The aim here is to find the strain along [1-100] under uniaxial stress at which Si6SnC7 (R3m) attains a uniaxial stress of 6.0 GPa, to within 1.0 GPa. The uniaxial stress is computed with PET-OMat-S in UPET 0.3.1. No settings other than -3, -1.5, +1.5 and +3 % were considered in the runs.

At -1.5 %, the initial run returns -5.8 GPa.
The current value is too low, and the physics offers a clear guide here: more stretching needs more tensile stress. Following this, the search turns to +3 %, where the value is 11.1 GPa.
The last two runs, joined by a straight line, point to roughly +1.6 %. At +1.5 %, the closest setting available, the value is 5.7 GPa.
With the result now inside the tolerance, the search ends. It required three runs in all.